Calculations with PET-OMat-S in UPET are used to search 15 crystals of space group C2/m that contain nitrogen for one with a formation energy of 0.254 eV/atom, within 0.060 eV/atom. Only one candidate is calculated at a time.

Earlier calculations provide the mean nearest-neighbour distance for every candidate, as given in the following table.

```
candidate   mean nearest-neighbour distance (Å)
VMo3N2                                    2.050
HfW5N6                                    2.092
ZrHf2Sn3N8                                2.137
CrMo3N2                                   2.038
Sc5InN6                                   2.240
Hf2TiN3                                   2.191
Sc3AlIn2N6                                2.190
CdHg2C3N6                                 1.541
ZrSiGe4N8                                 1.937
Ti4CrWN6                                  2.091
AlGa2N3                                   2.082
Zr2HfCrN4                                 2.192
Sc5AlN6                                   2.202
Sc5GaN6                                   2.220
Zr7HfN8                                   2.276
```

For crystals of space group C2/m that contain nitrogen, earlier results indicate that the formation energy is mostly lower where the mean nearest-neighbour distance is larger. This trend is used in choosing the next candidate. A first calculation is made for Sc5AlN6, giving −1.799 eV/atom. A value below the target calls for a crystal with a smaller mean nearest-neighbour distance. The choice falls on CdHg2C3N6 (1.541 Å), which yields 0.287 eV/atom. This result is within the tolerance of the target, so the search among the crystals is complete.